To find a mean nearest-neighbour distance of 2.69 Å, within 0.02 Å, among 9 crystals of space group R3m, I ran PBEsol calculations in GPAW 26.7.0 for one candidate after another. The mean atomic mass is already known for all candidates:

```
candidate   mean atomic mass (u)
AlB3Sb3As                     62
Sc2CS                         33
TaVSiC                        68
HfSiSn2O8                     48
Li4Au2SiSn                    71
InAgO3                        54
ScInCdO4                      48
Ti2Pt2SiGe                    98
V6Bi3Sb                      105
```

Among crystals of space group R3m, a higher mean atomic mass has generally gone together with a larger mean nearest-neighbour distance in earlier results. The selection here is guided accordingly.

Starting with InAgO3, the result is 2.05 Å. The value is too low. Moving to a higher mean atomic mass, the next candidate was V6Bi3Sb, with 105 u, and it gave 2.68 Å. The result agrees with 2.69 Å, which identifies this crystal as the one sought.